Screening films that contain ruthenium for a given surface energy

Which of 15 films that contain ruthenium has a surface energy of 1.588 J/m², within 0.080 J/m²? We answer this by calculating the surface energy of one candidate after another with PBE in the unnamed plane-wave code. Earlier calculations give the mean nearest-neighbour distance for every candidate, as listed in the following table.

```
candidate,crystal structure,film,mean nearest-neighbour distance (Å)
SrRuO3(001),Pnma,5.6 Å,2.03
RuBiO3(11-20),R3c,5.8 Å,2.00
Ru2SbP(100),Pmn2_1,4.7 Å,2.39
NiRuSiSn(100),Pmn2_1,5.5 Å,2.36
AlRu(110),CsCl type,8.5 Å,2.59
CoNiRuGe6(11-20),P3m1,6.1 Å,2.43
Ni2RuSi6(001),Immm,11.7 Å,2.37
NiRuGe2(100),P2_1,9.5 Å,2.43
NiPtRu2(010),C2/m,5.4 Å,2.50
La2CoRuO6(010),P2_1/c,8.6 Å,2.06
NiRu5(100),Pmn2_1,4.1 Å,2.46
GdPdRuSi2(100),I-4m2,4.1 Å,2.44
IrRu2(001),C2/m,6.2 Å,2.62
Mn2Ru3(001),Immm,6.6 Å,2.54
Ni3RuN(010),C2/m,11.8 Å,1.88
```

For films that contain ruthenium, earlier results indicate that the surface energy is mostly higher where the mean nearest-neighbour distance is larger. This trend guides the search.

SrRuO3(001) is calculated first and gives a surface energy of 0.956 J/m².

The value is too low. We therefore turn to NiRuSiSn(100), whose mean nearest-neighbour distance is larger at 2.36 Å, and obtain 1.623 J/m².

This matches the target of 1.588 J/m², so the search ends with this crystal.